# Setting the maximum zone-centre phonon frequency without LO shift of HfPbSO2 (P4/mmm) by pressure

At what pressure does the maximum zone-centre phonon frequency without LO shift of HfPbSO2 (P4/mmm) reach 452.85 cm⁻¹, within 5.00 cm⁻¹? Calculations with PBEsol in CP2K 2026.2 answer this. Calculations can be done for 0, 3, 6, 9 and 12 GPa and for no other setting.

We start at 3 GPa and get 481.92 cm⁻¹. The result lies above the target. Which way to move is not yet clear, so a second run follows at 9 GPa. It gives 531.57 cm⁻¹.

A straight line through the last two results points to -0.5 GPa. The nearest setting we can use is 0 GPa. It gives 455.35 cm⁻¹. Close enough to the target of 452.85 cm⁻¹. The search ends after three runs.